### Finding the pressure that gives Al4GeC2 (R3m) a set lattice parameter a

The task is to set the pressure so that the lattice parameter a of Al4GeC2 (R3m) is 3.170 Å, give or take 0.004 Å. We use LDA calculations in Quantum ESPRESSO 7.5. Only the following settings are possible for the runs: 0, 4, 8, 12 and 16 GPa.

We start at 0 GPa. The result is 3.183 Å.

The result was too high, so the setting had to change. From physics, pressure usually shortens the lattice parameters. This points to 4 GPa, which gave 3.171 Å. This is within the tolerance of the target, so the search ends.